The question here is at which pressure the band gap of ScGaS3 (P3m1) reaches 1.369 eV, to within 0.005 eV. We answer it with PW91 calculations in GPAW 26.7.0. Before these calculations, all structures had been relaxed using PBE+D3(BJ). Only the settings 0, 0.5, 1 and 1.5 GPa are available for runs.

The first run, at 0 GPa, gives 1.275 eV.

The first setting tried sits at the edge of the range, and the result was too low. Only settings on one side are left to try. 1 GPa comes next and yields 1.337 eV.

From a straight line through the last two runs, the target should lie near 1.52 GPa. A run at 1.5 GPa, the nearest setting on offer, gives 1.367 eV.

That is close enough to the target of 1.369 eV, and the search stops after three runs.